The question addressed here is which share of Pb replaced by Ag brings the volume per atom of Pb (bcc) to 27.486 Å³, to within 0.700 Å³, and it is answered by a series of r2SCAN calculations with GPAW 26.7.0. The setup permits computations at 0, 25, 50, 75 and 100 %, and no further settings are included in the series.

At 0 %, the starting point of the search, the result is 30.999 Å³. The extreme setting used in the first run produced a value that was too high, which leaves only one side of the range open. The run with 50 % follows and gives 23.785 Å³.

A straight line through the last two runs reaches the target at about 24 %. The nearest available setting is 25 %, and there the calculation gives 27.678 Å³. This lies within the tolerance around the target of 27.486 Å³, so the search ends here after three runs.